Among 13 crystals that contain zinc, we seek one with a longitudinal speed of sound of 5.794 km/s, allowing a deviation of 0.200 km/s. Each candidate is calculated separately with PBEsol, using Quantum ESPRESSO. The known mean atomic masses of the candidates are given in the table that follows.

```
candidate  structure  mean atomic mass (u)
TiZnN2         I-42d                  35.3
MgZnSeS         Pmm2                  50.2
Sc2ZnO4       spinel                  31.3
Zn2Cu3Pd       P-3m1                  71.3
ZnBeTeSe        P3m1                  70.2
Zn3HgSe4       P-4m2                  89.1
MgZn5Se6        Pmm2                  68.8
ZnO         P4_2/mnm                  40.7
Mg3ZnO4       I4/mmm                  25.3
Ba3ZnCd2       P-3m1                 117.0
Zn3CdO4        P-43m                  46.6
ZnRh       CsCl type                  84.1
ZnPbP2         P-4m2                  83.6
```

Among crystals that contain zinc, earlier results indicate that a higher mean atomic mass mostly goes with a lower longitudinal speed of sound, so the search was steered by the mean atomic mass of each candidate.

The first candidate is MgZnSeS, which gives 4.935 km/s. The value falls short, so TiZnN2 is calculated next, as its mean atomic mass of 35.3 u is lower. This gives 7.080 km/s. According to a linear estimate based on the last two results, a mean atomic mass of about 44.2 u should meet the target. Of the remaining candidates, Zn3CdO4 lies closest at 46.6 u, and the calculation returns 5.383 km/s. A linear estimate from the last two results suggests a mean atomic mass of about 43.9 u. Among the crystals not yet calculated, ZnO is the closest, at 40.7 u, and its result is 5.702 km/s. With this the search ended, since this crystal meets the target of 5.794 km/s, after four runs in total.